Progress report: biaxial strain in the (010) plane and the minimum direct gap of TiO2 (Pnma)

This part concerns TiO2 (Pnma). Using SCAN calculations in VASP, I search for the biaxial strain in the (010) plane at which its minimum direct gap is 3.69 eV, give or take 0.01 eV. For the structures I used geometries previously relaxed with PBEsol. I can only run calculations at the following settings: 0, +1.5, +3 and +4.5 %.

My first calculation was at 0 %. The result is 3.79 eV. Since the first value, taken at one end of the available settings, was too high, the remaining candidates all lie on a single side. Next comes +1.5 %, and it gives 3.73 eV.

On a linear estimate through the last two runs, the target lies at about +2.5 %. I used +3 %, the nearest available, and obtained 3.66 eV. I end this search without a setting that fits. The results for the neighbouring settings +1.5 % and +3 % lie on either side of 3.69 eV, yet both fall outside the tolerance. I report +3 % as the closest, with 3.66 eV, and note that a straight line between the two results would reach the target at about +2.4 %.